For PbTiO3 (I4/m), we want the biaxial strain in the (001) plane that gives a band gap of 2.778 eV within 0.006 eV. Calculations with LAK in VASP 6.6.1 settle this. All calculations start from structures relaxed with PBEsol. The set of possible settings is limited to 0, +0.75, +1.5 and +2.25 %.

The search begins with a run at 0 %, which gives 2.700 eV. Since the first run already used a setting at the edge of the range and gave too low a value, only one direction is left. The run with +0.75 % gives 2.738 eV. A linear estimate from the last two runs puts the target near +1.54 %. We run at +1.5 %, the closest setting available, and get 2.775 eV. That is close enough to the target of 2.778 eV, and the search stops.